For TiWO4 (Cmmm), which strain along [100] under uniaxial stress gives a mean nearest-neighbour distance of 2.0091 Å, within 0.0010 Å? Each run is a PBE calculation in VASP. The calculations can be done at 0, +1.2, +2.4 and +3.6 % and at no other setting.

At 0 %, the first run gives 1.9912 Å. Because stretching a crystal usually moves its atoms apart and the current value is too low, the next setting to try is +2.4 %. This yields 2.0088 Å. This lies within the tolerance. The search ends.